Goal of this workflow: an effective electron mass of 0.200 mₑ (within 0.004 mₑ) for GaAg2BS4 (I-4), reached by adjusting the share of S replaced by Se. Each run is an r2SCAN calculation in the unnamed plane-wave code. The set of settings that can be run is fixed to 0, 25, 50, 75 and 100 %.

We start at 50 % and get 0.174 mₑ.

That is too low, and one run does not tell us which way to go, so we try 100 % next. It gives 0.128 mₑ.

From the last two runs, a linear estimate lands at about 22 %. The closest setting we have is 25 %. There the value is 0.199 mₑ.

This meets the target within the tolerance. The search took three runs in total.